Exercise: at which pressure does the density of ZrSi (rock salt) reach 7.70 g/cm³, within 0.10 g/cm³? Calculations with PBEsol in the unnamed plane-wave code answer this. The search is restricted to -2, -1, 0, 3, 7, 15, 50, 75 and 100 GPa, since no other settings can be run.

Start at 0 GPa: the result is 5.20 g/cm³. Because pressure raises the density, a result that is too low calls for 15 GPa next. It gives 5.76 g/cm³. The last two runs, joined by a straight line, meet the target at about 67.0 GPa. At 75 GPa, the nearest setting, the result is 7.26 g/cm³. A straight line through the last two runs reaches the target at about 92.6 GPa. The nearest available setting is 100 GPa, which gives 7.73 g/cm³. The result meets the target 7.70 g/cm³ within the tolerance, so no further run is needed.